Our goal is an electron affinity of 4.118 eV, within 0.040 eV, and the candidates are 11 sheets that contain selenium. Each is calculated separately with rVV10 using the unnamed code. Earlier calculations give the band gap of each candidate, and these values are listed in the table below.

| candidate | form | band gap (eV) |
|---|---|---|
| BiSe2 | single layer | 1.1 |
| BiSb5Te6Se3 | 2 layers | 0.4 |
| ZrHf2Se4S2 | single layer | 0.7 |
| GaSe | 3 layers | 0.8 |
| PbSeO3 | 3 layers | 2.8 |
| MgPSe3 | 2 layers | 1.9 |
| MoTeSe | 3 layers | 0.9 |
| GaAsP2Se6 | 2 layers | 0.7 |
| Sc2Ge2Se5 | single layer | 1.0 |
| Sn3TeSe8 | single layer | 0.4 |
| Sn3Se3S | 2 layers | 0.2 |

Among sheets that contain selenium, a larger band gap has mostly gone together with a smaller electron affinity in earlier results, and the search uses this to decide which candidate to try. Taking Sc2Ge2Se5 first, we obtain 5.048 eV. That result is too high, so a crystal with a larger band gap comes next: MgPSe3, whose band gap is 1.9 eV. It gives 4.130 eV. With that, the search is over, since this crystal matches the target within the tolerance after two runs.